Our target is a minimum direct gap of 0.48 eV, with a tolerance of 0.05 eV, somewhere among 8 crystals of space group Pm. We calculate the candidates one by one with GLLB-SC in GPAW 26.7.0. All structures were first relaxed with rev-vdW-DF2 and then used as they were. For every candidate, the mean atomic mass is known beforehand and given below.

```
candidate    mean atomic mass (u)
ZrPtSe2S2                    84.7
Ge2BiSb3Te8                 124.3
W3MoSe3S5                    87.1
Mo4TeSe4S3                   77.0
Ge8TeSe4S3                   70.0
Sn4TeSe2S                    99.1
Pt4TeSe4S3                  110.0
WMoO6                        47.0
```

The search is guided by a trend seen in earlier results for crystals of space group Pm. Those with a higher mean atomic mass mostly have a smaller minimum direct gap. We start with Mo4TeSe4S3, which gives 1.49 eV. Too high, so we choose a higher mean atomic mass. The next candidate is Sn4TeSe2S (99.1 u), which gives 1.22 eV. Since the value is too high, we pick Pt4TeSe4S3, whose mean atomic mass is higher at 110.0 u. The calculation gives 0.54 eV. That is too high, so the next candidate has a higher mean atomic mass: Ge2BiSb3Te8, with 124.3 u. It gives 0.47 eV. This is the crystal the search was looking for.